The aim was to find the biaxial strain in the (0001) plane for which the density of BeO (wurtzite) equals 2.987 g/cm³ to within 0.005 g/cm³. To this end, PBEsol calculations were run with VASP. No runs can be carried out except at -1, -0.5, 0, +0.5 and +1 %.

The starting point was 0 %, for which 3.014 g/cm³ was found. A value that is too high has been obtained up to this point. Since stretching a crystal usually lowers its density, the setting +0.5 % is selected next, and the result is 2.990 g/cm³. The tolerance is met, and the search is concluded with two runs in total.